Our aim is to tune the biaxial strain in the (001) plane until the volume per atom of HgSe (zinc blende) equals 29.44 Å³ within 0.02 Å³, with every step computed using PBEsol in GPAW. Runs can be made at 0, +1.5, +3 and +4.5 %, but not at values in between or beyond these.

Starting at 0 %, we obtain 29.03 Å³. The result up to this point is too low. It is known that stretching a crystal usually gives it more volume, so the setting has to be shifted accordingly, and with +1.5 % the calculation gives 29.21 Å³. If the last two results are joined by a straight line, the target falls at about +3.4 %. The closest setting on offer is +3 %, which gives 29.35 Å³. A linear estimate from the last two runs places the target at roughly +4.0 %, so the next run is at the nearest available setting, +4.5 %. It gives 29.44 Å³. This meets the target of 29.44 Å³ within the tolerance, and so the search is finished.